# Finding the share of Ta replaced by Nb at which Ta3CN2 (Amm2) reaches a target lattice parameter c

We look for the share of Ta replaced by Nb at which Ta3CN2 (Amm2) has a lattice parameter c of 5.230 Å. A difference of 0.001 Å is allowed. The runs use PBE in Quantum ESPRESSO. We can only run the calculation at 0, 33.3, 66.7 and 100 %. No other settings are available.

Our first calculation is at 66.7 %. It yields 5.227 Å. The value is too low. We do not yet know the direction, so a second run is made at 33.3 %. The result is 5.222 Å.

A straight line through the last two runs reaches the target at about 87 %. The nearest available setting is 100 %. It gives 5.230 Å. This is close enough to 5.230 Å. The search ends after three runs.